**Tuning the in-plane stress of TiAl2 (Cmmm) through the biaxial strain in the (001) plane**

To find the biaxial strain in the (001) plane for which the in-plane stress of TiAl2 (Cmmm) equals 1.5 GPa within 0.3 GPa, we run a series of PBEsol calculations in GPAW 26.7.0. We can run calculations at -1.5, -0.75, +0.75 and +1.5 %, and at no other settings.

A first calculation at -1.5 % yields -3.7 GPa. So far the value is too low. Since more stretching needs more tensile stress, the next run moves to the side that this points to, with -0.75 %, and gives -1.8 GPa.

From a linear estimate based on the last two runs, the target lies at about +0.55 %. Running at +0.75 %, the nearest available setting, yields 1.7 GPa. With the result inside the tolerance around the target of 1.5 GPa, the search is complete.